This entry tracks a search over biaxial strain in its plane for SnPbNF (single layer). The target is a film height of 2.52 Å within 0.01 Å, and each run uses PBEsol in VASP 6.6.1. Runs can be done at -2.4, -1.2, 0, +1.2 and +2.4 % only.

A first run is made at +1.2 % and gives 2.48 Å.

Below target so far. To find out which way to go, the next run is at -1.2 % and gives 2.55 Å.

A straight line through the last two runs reaches the target near -0.2 %. The nearest available setting is 0 %, which gives 2.51 Å.

Close enough to 2.52 Å. Done after three runs.